# Density of SiC (P6_3mc) as a function of biaxial strain in the (0001) plane

The biaxial strain in the (0001) plane is sought at which the density of SiC (P6_3mc) comes to 3.29 g/cm³, to within 0.01 g/cm³. Runs use LDA with ABINIT. The entries for this crystal cover -1, -0.5, 0, +0.5 and +1 % and no other settings.

A first calculation at +0.5 % yields 3.26 g/cm³. The current result is too low, and stretching a crystal usually lowers its density. The search therefore moves to 0 %. This gives 3.29 g/cm³. This is within the tolerance of the target, and the search ends after two runs.